Searching crystals that contain titanium for a wanted density

Among 10 crystals that contain titanium, which one has a density close to 3.78 g/cm³? We accept anything within 0.20 g/cm³. Each run is an optB88-vdW calculation in SIESTA. The mean atomic mass is available for all candidates. Here are the values:

| candidate | mean atomic mass (u) |
|---|---|
| TiBr2F2 (Cmmm) | 49.1 |
| Ti2NiCN2 (P3m1) | 32.4 |
| TiO2 (C2/m) | 26.6 |
| TiMoCN (P4/mmm) | 42.5 |
| TiZnO3 (R-3) | 32.2 |
| Ti2SeSO (P-6m2) | 44.6 |
| TiZnNi2 (Pmmm) | 57.7 |
| Sr2TiSnO6 (P4/mmm) | 43.8 |
| TiMnCo2 (Heusler) | 55.2 |
| HfTiO4 (Pmmn) | 48.4 |

Earlier results give us a hint for crystals that contain titanium. Those with a higher mean atomic mass mostly have a higher density as well. We let this guide the choice. Take TiZnO3 first. It gives 5.07 g/cm³. The result is too high, so the next mean atomic mass should be lower. TiO2 has 26.6 u. It gives 3.65 g/cm³. This meets 3.78 g/cm³ within the tolerance. So the search has found its crystal.